# Screening crystals of space group Cmcm for a target density

This section describes a search among 12 crystals of space group Cmcm for one whose density equals 6.1 g/cm³, within 0.2 g/cm³. Each candidate is calculated individually with LDA in CP2K.

The table below gives the known mean atomic mass of every candidate.

```
candidate  mean atomic mass (u)
SiH4                        6.4
InCl                       75.1
YAlSi                      48.0
NiHS2                      31.0
MgCl2                      31.7
ZrH4                       19.1
SnH4                       24.5
MnHSe2                     53.5
AlB2Sb3                    69.0
GeH4                       15.3
Si3Ge                      39.2
CdSe                       95.7
```

Among crystals of space group Cmcm, a higher mean atomic mass has mostly been found together with a higher density in earlier results, and the search is directed accordingly. Starting with SnH4, the result obtained is 4.1 g/cm³. This is too low, so a crystal with a higher mean atomic mass is chosen next: InCl, with a mean atomic mass of 75.1 u. It gives 4.8 g/cm³. Since the result falls short of the target, the next candidate should have a higher mean atomic mass. CdSe, at 95.7 u, is selected and yields 6.7 g/cm³. No candidate remains to be evaluated within the expected interval. The results obtained and the selection rule place the mean atomic mass of the wanted crystal between 75.1 u and 95.7 u, and no untried candidate lies there. The nearest value found was 6.7 g/cm³, for CdSe.